Among 12 crystals that contain gallium, the task is to find a crystal whose minimum direct gap is 0.393 eV to within 0.070 eV. The minimum direct gap is calculated with vdW-DF-cx, in VASP, candidate by candidate.

Each candidate's mean atomic mass is known in advance:

| candidate | mean atomic mass (u) |
|---|---|
| GaAs (zinc blende) | 72.32 |
| Ga4TeSe2S (P3m1) | 74.56 |
| YGaN2 (P3m1) | 46.66 |
| AlGaInP3 (P3m1) | 50.74 |
| GaInS2 (P6_3mc) | 62.17 |
| GaN (zinc blende) | 41.87 |
| AlGa2InSe4 (P3m1) | 74.64 |
| GaAlN2 (P3m1) | 31.18 |
| GaInSe2 (P6_3mc) | 85.62 |
| AlGaBP3 (P3m1) | 33.41 |
| AlGa2InTe4 (P3m1) | 98.96 |
| ScGaN2 (P3m1) | 35.67 |

Among crystals that contain gallium, a higher mean atomic mass has mostly gone with a smaller minimum direct gap in earlier results. The choice follows this.

First comes ScGaN2. Its minimum direct gap is 2.258 eV.

Above target. Next is GaInSe2, whose mean atomic mass is higher, at 85.62 u. It returns 0.428 eV.

At 0.428 eV, GaInSe2 reaches the target of 0.393 eV after two runs.